The aim here is to find the thickness of a film with (10-10) faces at which PbS (P6_3mc) has a minimum direct gap of 0.46 eV, to within 0.02 eV. The runs were done with LDA in CP2K 2026.2. Structures were relaxed with PBE first, and the properties were then calculated on those fixed structures with a different method. Calculations are available only at the following settings: 3.6, 7.1, 10.7 and 14.2 Å.

Starting from 7.1 Å, the first result is 0.72 eV. The value is above the target. With only one point the direction is not yet known, so we tried 3.6 Å next and got 0.79 eV. That moved away from the target. Going the other way, to 10.7 Å, gives 0.64 eV. Still short of the target, though in the right direction. A run further along, at 14.2 Å, yields 0.46 eV. That meets the target within the tolerance, which ends the search after four runs.